This section searches 11 crystals that contain sodium for a volume per atom of 36.14 Å³, with a tolerance of 0.80 Å³. The volume per atom of each candidate is computed in turn with VASP at the PBE level. Known values of mean atomic mass for each candidate are given in the table.

| candidate | mean atomic mass (u) |
|---|---|
| Na4SeS (Amm2) | 34 |
| NaLiV4O8 (F-43m) | 26 |
| NaAu3O2 (P-3m1) | 108 |
| Na2Pb6BiSbO12 (R-3) | 82 |
| Na3VSb2Cl2 (Fmm2) | 54 |
| NaSr2LiH6 (Fm-3m) | 21 |
| Na2NiF6 (Fm-3m) | 24 |
| NaLaTi2O6 (Fm-3m) | 35 |
| K3NaPb8 (P3m1) | 150 |
| Na3AuI4 (R-3m) | 97 |
| Na2PbO2 (C2/c) | 57 |

Among crystals that contain sodium, a higher mean atomic mass has mostly gone together with a larger volume per atom in earlier results, and the choice was made accordingly.

The search begins with NaAu3O2, which gives 22.18 Å³. The result is too low, so a crystal with a higher mean atomic mass is chosen next: K3NaPb8, with 150 u. It gives 35.83 Å³. The result for K3NaPb8, 35.83 Å³, meets the target of 36.14 Å³. In total two runs were needed.